This section searches 13 crystals of space group I-4m2 for one with a mean nearest-neighbour distance of 2.47 Å to within 0.04 Å, calculating the mean nearest-neighbour distance of each candidate in turn with PBEsol in the unnamed plane-wave code. For all candidates the mean atomic mass is available in advance, as listed below.

| candidate | mean atomic mass (u) |
|---|---|
| Y2CuPSe2 | 72 |
| CsRbOs4O12 | 65 |
| FeCoB2 | 34 |
| GeSb2Se4 | 90 |
| ZrHfSi2O8 | 38 |
| NbAlAgRu | 82 |
| ZrTiCoSi2 | 51 |
| Mg5TeSe4 | 57 |
| SrCu4PbO4 | 61 |
| MgHg4Te5 | 146 |
| LaNb2CuO7 | 45 |
| YGa2InN4 | 50 |
| LaTaGe2O8 | 49 |

Trend for crystals of space group I-4m2 from earlier results: higher mean atomic mass, mostly larger mean nearest-neighbour distance. The search follows this trend.

Run 1: Mg5TeSe4, mean nearest-neighbour distance 2.60 Å.

The value is above the target. The next candidate, LaTaGe2O8, has a lower mean atomic mass (49 u) and gives 1.84 Å.

Too low. Moving to a higher mean atomic mass, ZrTiCoSi2 (51 u) is calculated next and gives 2.46 Å.

This is within the tolerance of the target, so this crystal is the one sought.